Among 11 crystals that contain magnesium, one with an elastic constant C12 of 78.7 GPa is wanted, to within 3.0 GPa. The elastic constant C12 is obtained for each candidate in turn with optB88-vdW, using SIESTA.

The following table lists the formation energy of the candidates, drawn from calculations carried out earlier.

\begin{tabular}{lrr}
\hline
candidate & structure & formation energy (eV/atom) \\
\hline
K2MgI4 & I4/mmm & -1.813 \\
LaMg & CsCl type & -0.100 \\
Mg4SiPbO8 & F-43m & -2.632 \\
MgSnO2 & P4mm & -2.049 \\
Mg2Sn & antifluorite & -0.225 \\
LiMgSb & P4/nmm & -0.554 \\
LiMgBi & P4/nmm & -0.423 \\
Mg3Se2S & I-4m2 & -1.492 \\
LiMgAgSn & F-43m & -0.255 \\
Mg2InAgSe4 & I-42m & -0.872 \\
Mg4SiSnO8 & F-43m & -2.816 \\
\hline
\end{tabular}

Among crystals that contain magnesium, a higher formation energy has mostly gone with a lower elastic constant C12 in earlier results, and the choice of candidates is guided by this.

The search starts with Mg2InAgSe4, which gives 44.9 GPa.

That falls short, so the next candidate is K2MgI4, with a lower formation energy of -1.813 eV/atom. The calculation gives 8.9 GPa.

This goes against the rule of thumb: K2MgI4 lies further from the target, showing that formation energy is not the whole story. The search goes on. Since the result falls short of the target, Mg4SiSnO8 is chosen next for its lower formation energy of -2.816 eV/atom. Its value is 106.8 GPa.

On a straight line through the two latest results, the target corresponds to a formation energy of about -2.528 eV/atom. Among the remaining candidates Mg4SiPbO8 is nearest, with -2.632 eV/atom. Its value is 100.4 GPa.

A linear estimate based on the last two results puts the required formation energy at about -2.008 eV/atom. The nearest candidate left is MgSnO2, with -2.049 eV/atom, and the calculation gives 77.2 GPa.

The crystal sought has therefore been found, after five runs.